For ScB2 (P6/mmm), which pressure brings the basal-plane phonon-limited resistivity at 300 K to 7.61 μΩ cm, within 0.04 μΩ cm? We calculate it with r2SCAN, using the unnamed code. Only 0, 1.5, 3 and 6 GPa are possible settings for a run here.

The first run, at 0 GPa, gives 8.46 μΩ cm. The first run used an end of the available range and gave a value above the target. Only settings on one side remain, so 1.5 GPa is run next. It gives 8.24 μΩ cm. Fit a straight line to the last two results and the target lands at roughly 5.8 GPa. At 6 GPa, the nearest setting, we get 7.63 μΩ cm. This is close enough to 7.61 μΩ cm, within the tolerance. The search ends after three runs.